Runs with PBEsol in VASP determine at which pressure the volume per atom of Ga4Bi2SbP (I-42m) comes to 27.130 Å³, within 0.050 Å³. Calculations are available only at 0, 0.5, 1, 1.5 and 2 GPa.

We start at 1.5 GPa and obtain 26.808 Å³. Because pressure lowers the volume per atom, a value that is too low points to the next setting, 1 GPa. It gives 27.039 Å³. Continuing in the same direction, a run at 0.5 GPa gives 27.283 Å³. None of the available settings meets the target. The results for 0.5 GPa and 1 GPa, which are neighbours, enclose 27.130 Å³ but both lie outside the tolerance. Of the two, 1 GPa is closer, with 27.039 Å³. Linear interpolation gives an estimate of about 0.81 GPa.